### Setting the change in volume per atom of Co3IrSi3Ge (R3) by variation of pressure

For Co3IrSi3Ge (R3), the pressure is varied until the change in volume per atom comes to -1.4 % within 0.2 %. Method: SevenNet-l3i5, program: SevenNet. Runs are possible only at the following settings: 2.5, 5, 7.5 and 10 GPa.

The first run is made at 5 GPa. Result: -2.6 %.

Too low, but one run does not show which way to go. At 10 GPa, -4.6 % is obtained.

The last two runs, joined by a straight line, put the target near 2.0 GPa. At 2.5 GPa, the nearest available setting, -1.4 % is obtained.

The result lies within the tolerance of the target, so the search was ended after three runs.

The runs described above are tabulated below in order of execution.

```
pressure (GPa)  change in volume (%)
5                               -2.6
10                              -4.6
2.5                             -1.4
```